Searching crystals of space group R-3c for a given mean nearest-neighbour distance

Out of 9 crystals of space group R-3c, which one has a mean nearest-neighbour distance of 2.10 Å, within 0.02 Å? We calculate mean nearest-neighbour distance one candidate at a time with SevenNet-l3i5 in SevenNet. What we do know up front is the mean atomic mass of every candidate:

```
candidate  mean atomic mass (u)
Ca3LiRuO6                 29.48
In2S3                     65.16
Ga2O3                     37.49
ZrPb4O6                   92.37
TiBiO3                    60.97
Al2S3                     30.03
CaCO3                     20.02
Ga2S3                     47.13
Co2O3                     33.17
```

Earlier results for crystals of space group R-3c show that those with a higher mean atomic mass mostly have a larger mean nearest-neighbour distance. We can use that to guide the choice. Our first calculation is for In2S3, and it gives 2.59 Å. The value being too high, the search turns to Al2S3, which has a lower mean atomic mass (30.03 u). Its calculated value is 2.39 Å. Since the result is above the target, we pick CaCO3 with its lower mean atomic mass of 20.02 u. That gives 1.52 Å. A linear estimate from the last two runs points to a mean atomic mass of around 26.69 u. So next is Ca3LiRuO6, at 29.48 u, and the result is 2.10 Å. This crystal fits, and the search ends after four runs.